The aim was to find the thickness of a film with (100) faces for which FeNi (C2/m) has a mean nearest-neighbour distance of 2.4807 Å, to a tolerance of 0.0020 Å. Calculations were carried out with PBE in the unnamed plane-wave code. Runs are available at 4.1, 8.3, 12.4 and 16.5 Å and at no other settings.

At 4.1 Å, the initial run gave a value of 2.4245 Å. The result at the limiting setting was too low, which left a single direction open for the search. The value obtained with 8.3 Å was 2.4699 Å. The value moved towards the target without reaching it. A further calculation at 16.5 Å returned 2.4849 Å. With the target bracketed by the runs at 8.3 Å and 16.5 Å, the next point was taken at 12.4 Å, giving 2.4798 Å. The result is within the tolerance, and no further runs were needed. In total the search took four runs.

All of the runs discussed so far are collected in the following table, in the sequence in which they were performed.

```
thickness (Å)  mean nearest-neighbour distance (Å)
4.1                                         2.4245
8.3                                         2.4699
16.5                                        2.4849
12.4                                        2.4798
```